The task is to find which of 12 crystals with the wurtzite structure has a band gap of 5.443 eV, within 0.200 eV. The band gap is calculated for one candidate at a time, with G0W0@PBE in ABINIT. Before these calculations, the structures had been relaxed with PBE. The table below gives the known mean atomic mass of each candidate.

\begin{tabular}{lr}
\hline
candidate & mean atomic mass (u) \\
\hline
LiBr & 43.42 \\
LiCl & 21.20 \\
LiI & 66.92 \\
CuCl & 49.50 \\
CdS & 72.23 \\
ZnTe & 96.49 \\
BN & 12.41 \\
CdTe & 120.00 \\
CdSe & 95.69 \\
InP & 72.90 \\
SiC & 20.05 \\
AlN & 20.49 \\
\hline
\end{tabular}

Earlier results for crystals with the wurtzite structure show a trend. Those with a higher mean atomic mass mostly have a smaller band gap. This guides the choice. The rule applies only to crystals with the wurtzite structure. InP is calculated first. Its band gap is 1.066 eV. That is too low. The next candidate has a lower mean atomic mass. It is AlN, with a mean atomic mass of 20.49 u. It gives 5.499 eV. This is the crystal sought. The search is complete.